At which strain along [010] under uniaxial stress does the minimum direct gap of Nb2MoO8 (Cmm2) come to 2.13 eV, within 0.01 eV? I answered this with r2SCAN calculations in VASP 6.6.1. The settings are limited to -3.6, -2.4, -1.2 and 0 %, so any run has to use one of them.

The search began at 0 %, with a result of 2.04 eV.

The first run, made at the limit of the available settings, produced a value that was too low. All remaining candidates therefore lay on one side of it, and of these I took -2.4 %, which gave 2.13 eV. Since this lies within the tolerance, no further runs were needed. The search took two runs in total.